# NiCuAgSn (R3m): pressure required for a given mean nearest-neighbour distance

Task: find the pressure that brings the mean nearest-neighbour distance of NiCuAgSn (R3m) to 2.504 Å (tolerance 0.005 Å). Method: MACE-MPA-0, program: MACE. Only the following settings are available for calculation: 0, 5, 10 and 20 GPa.

At 0 GPa, the first run yields 2.615 Å. The last result is too high, and pressure usually brings the atoms closer together. Accordingly, 5 GPa is tried next. It yields 2.580 Å. Fitting a straight line to the last two runs gives roughly 15.9 GPa. The closest setting is 20 GPa, where the value is 2.507 Å. The deviation from the target 2.504 Å is within the tolerance. The search ends here.

For reference, the runs are tabulated here in the order in which they were carried out.

| pressure (GPa) | mean nearest-neighbour distance (Å) |
|---|---|
| 0 | 2.615 |
| 5 | 2.580 |
| 20 | 2.507 |